Task: find the biaxial strain in the (0001) plane at which the density of WS2 (R3m) reached 7.79 g/cm³, within 0.03 g/cm³. Calculations were run with rev-vdW-DF2 in Quantum ESPRESSO 7.5. Runs were possible only at -2.4, -1.2, 0, +1.2 and +2.4 %.

The series began at 0 %, with a result of 7.64 g/cm³. Since the value was too low and stretching a crystal usually lowers its density, the setting was moved to -2.4 %. That run gave 7.91 g/cm³.

A straight line through the last two runs reached the target at about -1.3 %. The nearest available setting was -1.2 %, which gave 7.77 g/cm³. The result lay within the tolerance, so the search stopped there.